Searching crystals that contain hafnium for a chosen minimum direct gap

Which of 14 crystals that contain hafnium gives a minimum direct gap of 1.84 eV? We accept results within 0.20 eV. Calculations use r2SCAN+SOC in the unnamed code, one candidate at a time.

Known values of mean atomic mass for the candidates:

\begin{tabular}{lr}
\hline
candidate & mean atomic mass (u) \\
\hline
HfSi2O6 (C222) & 37 \\
Hf3GeO8 (P-4m2) & 61 \\
Zr3HfO8 (P4/mmm) & 48 \\
HfSF2 (P4/mmm) & 62 \\
HfO2 (I4/m) & 70 \\
Hf3TiO8 (P-4m2) & 59 \\
HfO2 (P4\_2/nmc) & 70 \\
CaHfO3 (cubic perovskite) & 53 \\
Sr2HfSnO6 (Fm-3m) & 57 \\
HfZnCu2Se4 (I-4) & 86 \\
HfGeO4 (I4\_1/a) & 53 \\
KHf2BiO6 (Fm-3m) & 70 \\
HfSnO4 (I4\_1/amd) & 60 \\
HfSiO4 (I4\_1/amd) & 45 \\
\hline
\end{tabular}

We pick candidates using earlier results for crystals that contain hafnium. In that group, a higher mean atomic mass mostly means a smaller minimum direct gap.

First up is KHf2BiO6, with a minimum direct gap of 0.83 eV. Below target. The next choice is HfSF2, with a lower mean atomic mass of 62 u. Its result is 1.88 eV. This crystal meets the target of 1.84 eV within the tolerance. We stop here, after two runs.